### Crystals that contain vanadium: screening for a target volume per atom

This entry records a search among 11 crystals that contain vanadium for one with a volume per atom of 16.3 Å³, to within 0.2 Å³. Candidates are calculated one after another using PBE in VASP 6.6.1. The mean atomic mass of each candidate, known beforehand, is given in the table below.

| candidate | mean atomic mass (u) |
|---|---|
| V8CoNi3 (Pm-3m) | 53.55 |
| Ti2V2WC5 (R3m) | 44.15 |
| Hf2V3Ru (P6_3/mmc) | 101.81 |
| HfTaVC3 (P3m1) | 74.40 |
| TiVC2 (Pmmm) | 30.71 |
| Ta2VSi6 (Fmmm) | 64.59 |
| VCoC2 (Pnma) | 33.47 |
| LuYV2O8 (I-4) | 41.15 |
| Ti2VAlO8 (I-4) | 25.14 |
| TiNbV2O8 (Pmmm) | 30.89 |
| Li2VInO4 (P2/m) | 30.45 |

For crystals that contain vanadium, previous results indicate that the volume per atom is mostly larger when the mean atomic mass is higher. This is used to order the candidates.

The search began with Ti2V2WC5. Its volume per atom came out as 9.8 Å³. The value lies below the target. The next calculation was for Hf2V3Ru, which has a higher mean atomic mass (101.81 u), and the result was 16.3 Å³. This identifies the crystal in question, and no further candidates were examined.